For Nb7MoN8 (Pmm2), find the biaxial strain in the (010) plane at which the in-plane stress comes to 5.729 GPa within 1.000 GPa. Each run is a calculation with PBE in VASP 6.6.1. The setting must be one of -1.6, -0.8, +0.8 and +1.6 %, as no other runs are possible.

The first run, at -1.6 %, gives -11.733 GPa.

Here the value is too low. It is known that more stretching needs more tensile stress, so +0.8 % is chosen next. The run gives 5.297 GPa.

Here the result meets the target of 5.729 GPa within the tolerance, and the search is finished.